Which of 8 crystals of two elements had a minimum direct gap of 3.92 eV, within 0.10 eV? To find out, we calculated the minimum direct gap of one candidate at a time, using LDA+SOC in GPAW. As a first step, done beforehand, the crystal structures had been relaxed with PBE+D3(BJ). We already had the mean atomic mass of all candidates, as shown in the table below.

| candidate | mean atomic mass (u) |
|---|---|
| CdCl2 (R-3m) | 61.10 |
| BaCl2 (P-62m) | 69.41 |
| ZnCl2 (R-3m) | 45.43 |
| MoS2 (P6_3/mmc) | 53.36 |
| MgCl2 (R-3m) | 31.74 |
| MoSe2 (P6_3/mmc) | 84.63 |
| GaSe (R3m) | 74.35 |
| WS2 (R3m) | 82.65 |

Our choice was guided by earlier results for crystals of two elements. In those, a higher mean atomic mass had mostly come with a smaller minimum direct gap.

The first candidate was GaSe, and its minimum direct gap came out as 0.55 eV. Since the value was too low, the next candidate needed a lower mean atomic mass. We took MgCl2 (31.74 u), which gave 5.19 eV. We drew a straight line through the last two results. It reached the target at a mean atomic mass of about 43.40 u, so we took ZnCl2, the closest remaining candidate at 45.43 u. It gave 3.94 eV. This was the crystal we had been looking for, so the search stopped here.